Which of 11 crystals that contain chlorine has a density of 2.430 g/cm³, within 0.100 g/cm³? The search answers this by calculating one candidate at a time with SCAN in VASP. The mean atomic mass is known for all candidates. The table lists it.

| candidate | mean atomic mass (u) |
|---|---|
| LiCl (rock salt) | 21.2 |
| KMgCl3 (cubic perovskite) | 34.0 |
| AgCl (wurtzite) | 71.7 |
| LaCl3 (Fm-3m) | 61.3 |
| AgCl (rock salt) | 71.7 |
| CaCl2 (fluorite) | 37.0 |
| CsCaCl3 (cubic perovskite) | 55.9 |
| CaCl2 (Pnnm) | 37.0 |
| LaClO (P4/nmm) | 63.5 |
| CsPbCl3 (cubic perovskite) | 89.3 |
| Rb2ZrCl6 (Fm-3m) | 52.8 |

Among crystals that contain chlorine, a higher mean atomic mass mostly goes with a higher density. The search uses this to pick candidates.

A first calculation for Rb2ZrCl6 yields a density of 3.020 g/cm³.

This is above the target. The next crystal is CaCl2 (fluorite), whose mean atomic mass of 37.0 u is lower. It gives 2.473 g/cm³.

This is within the tolerance. This crystal is the one sought.